Here we look for a biaxial strain in its plane that brings the minimum direct gap of GeBiSbTe4 (single layer) to 0.612 eV. The tolerance is 0.004 eV. The runs use PBEsol in VASP. Only a fixed set of settings can be run: -0.5, 0, +0.5 and +1 %.

We start at 0 %. The result is 0.592 eV. This is below the target. One point alone shows no direction, so we add a run at +1 %. It gives 0.530 eV. A straight line through the last two runs reaches the target at about −0.32 %. The nearest available setting is −0.5 %. It gives 0.614 eV. That falls within the tolerance. We are done after three runs.